To find a crystal with a Drude plasma energy of 9.10 eV, within 0.20 eV, among 8 elemental crystals, we calculate the Drude plasma energy of the candidates one by one, with PBE in ABINIT. The following table lists the Fermi velocity for each candidate, taken from earlier calculations.

```
candidate,mean Fermi velocity (×10⁵ m/s)
Li (fcc),7.94
Re (fcc),7.23
K (fcc),8.01
W (bcc),8.01
Ag (fcc),13.94
K (bcc),8.37
Ir (fcc),7.57
Nb (bcc),5.50
```

Earlier results for elemental crystals show that those with a higher Fermi velocity mostly have a lower Drude plasma energy, and this guides the choice.

1. We start with K (fcc), which gives 4.16 eV.
2. The result falls short of the target. Next comes Nb, with a lower Fermi velocity of 5.50 ×10⁵ m/s, and it gives 9.08 eV.

Nb meets the target with 9.08 eV, after two runs.